At which pressure does the volume per atom of Ga2InAsP2 (P3m1) reach 22.06 Å³, within 0.09 Å³? Calculations with GFN1-xTB in tblite answer this. Only the values 0, 2, 4 and 6 GPa can be sampled in the calculations.

A first run at 0 GPa yields 23.76 Å³. The value is too high at this point. We moved to 2 GPa, since pressure lowers the volume per atom. The new value is 23.10 Å³.

A straight line through the last two runs reaches the target at about 5.2 GPa. The nearest available setting is 6 GPa, which gives 22.04 Å³. This result lies close enough to the target of 22.06 Å³. The search stops after three runs.